Selecting, from crystals with the fluorite structure, a crystal of given band gap

This section searches 8 crystals with the fluorite structure for one whose band gap equals 7.10 eV, allowing a deviation of 0.30 eV. Each candidate is calculated separately in GPAW with GLLB-SC. The calculations were performed on crystal structures that had first been relaxed with PBEsol.

Values of the mean atomic mass, available beforehand for every candidate, are collected in the table below.

```
candidate,mean atomic mass (u)
SrF2,41.87
PbCl2,92.70
BaCl2,69.41
CdF2,50.14
MgF2,20.77
BaF2,58.44
HfO2,70.16
CaF2,26.02
```

Among crystals with the fluorite structure, a higher mean atomic mass has generally been found to accompany a smaller band gap in earlier results. The selection of candidates is guided accordingly. The calculation for CaF2, taken first, gives 13.05 eV. The result is above the target, which points to a crystal with a higher mean atomic mass. For HfO2, with a mean atomic mass of 70.16 u, the value obtained is 6.66 eV. The straight line defined by the last two results reaches the target at a mean atomic mass of approximately 67.12 u. The next calculation is therefore made for BaCl2, whose mean atomic mass of 69.41 u is closest, and gives 9.71 eV. After three runs, the search ends without a match. The results so far, read together with the rule that guided the search, place the wanted crystal at a mean atomic mass between 69.41 u and 70.16 u. However, none of the remaining candidates falls within this interval. The closest result was that of HfO2, at 6.66 eV, against a target of 7.10 eV.